Which isotropic strain brings the energy above the undeformed crystal of In2HgTe4 (I-4) to 27 meV/atom, within 1 meV/atom? The answer is sought with PBEsol in the unnamed plane-wave code. Calculations are available only at the following settings: -3, -2.25, -1.5 and −0.75 %.

The first run, at −1.5 %, gives 6 meV/atom. So far the result is too low. It is known that the energy rises as the crystal is deformed further. The search therefore continues with −3 % and obtains 27 meV/atom. The search is complete, since the result now meets the target of 27 meV/atom within the tolerance. It used two runs.